Among 9 crystals of space group Cm that contain nitrogen, a crystal with a band gap of 2.315 eV ± 0.100 eV is sought. Candidates are calculated one by one with PBEsol+D3 in GPAW. The crystal structures were relaxed beforehand with PBEsol. Candidates and their known mean atomic mass:

```
candidate   mean atomic mass (u)
Al7GaN8                    23.17
Al2GaN3                    27.62
Al2GaIn3N6                 46.02
AlGa5PN5                   39.72
AlIn5N6                    57.09
AlGa5P5N                   45.37
Al2GaInN4                  36.82
Al7InN8                    25.98
AlGa5P3N3                  42.55
```

Among crystals of space group Cm that contain nitrogen, a higher mean atomic mass mostly goes with a smaller band gap, according to earlier results. The choice of the next candidate follows this trend.

Starting with Al2GaIn3N6 gives 1.141 eV. This is too low, so a crystal with a lower mean atomic mass is next: Al2GaInN4, with a mean atomic mass of 36.82 u. It gives 1.715 eV. The straight line through the two latest results reaches the target near a mean atomic mass of 27.20 u. The nearest candidate left is Al2GaN3, at 27.62 u, which gives 3.364 eV. The closest result was that of Al2GaInN4, 1.715 eV. By the computed values and the search rule, the wanted mean atomic mass lies between 27.62 u and 36.82 u. The list of untried candidates contains none in this range, and the search ends here without a match.